Using Quantum ESPRESSO 7.5 with PBEsol, we search for the pressure that brings the band gap of AlH3 (R-3c) to 2.52 eV within 0.01 eV. Calculations are available only at 0, 1.5, 3, 4.5 and 6 GPa.

Starting from 0 GPa, the calculation gives 2.30 eV.
The first run used a setting at one end of the available range and gave a value below the target, so only settings on one side remain. The next run, at 1.5 GPa, gives 2.44 eV.
The last two results, joined by a straight line, meet the target at roughly 2.4 GPa. At 3 GPa, the nearest setting, the calculation yields 2.49 eV.
Linear estimation from the two latest runs gives about 3.9 GPa. The nearest available setting is 4.5 GPa, which returns 2.52 eV.
No further adjustment is required, as this result meets the tolerance.